**The share of S replaced by Se at which ZnS (zinc blende) reaches the wanted volume per atom**

We looked for the share of S replaced by Se that brings the volume per atom of ZnS (zinc blende) to 19.950 Å³, with a tolerance of 0.200 Å³, using r2SCAN in VASP. The runs were limited to 0, 25, 50, 75 and 100 %, so no other settings were available to us.

We started at 75 % and got 21.895 Å³. The value is above the target, but from a single run we do not know in which direction to move. A second run at 25 % gives 20.315 Å³. The last step went the right way but not far enough, so we went on to 0 %. It gives 19.544 Å³. The target of 19.950 Å³ lies between the results for 0 % and 25 %, which are neighbouring settings, but neither result is within the tolerance. The closest one is 25 % with 20.315 Å³. A straight line between the two results would reach the target at about 13 %.